For W2MoS9 (Cmmm), we search for the pressure that yields a lattice parameter c of 4.629 Å within 0.002 Å, running PBEsol calculations in CP2K 2026.2. Only the settings 0, 0.5, 1 and 2 GPa enter the calculations, so the answer must come from among them.

At 0 GPa, the first calculation yields 4.636 Å. The search now has a value that is too high. Because pressure usually shortens the lattice parameters, it turns to 0.5 GPa, and this run produces 4.628 Å. The value now falls within the tolerance, which ends the search after two runs.